Calculations with PBEsol in Elk are used to find at which biaxial strain in the (111) plane the minimum direct gap of CeO2 (fluorite) comes to 2.070 eV, within 0.005 eV. Runs are possible only at -2, -1, 0, +1 and +2 %.

First run: 0 %, giving 2.100 eV. The value is above the target. To find the direction, we run at −2 % and get 2.157 eV. Drawing a straight line through the last two results gives about +1.1 %. At +1 %, the nearest setting, the result is 2.072 eV. That is close enough to 2.070 eV. No further runs are needed.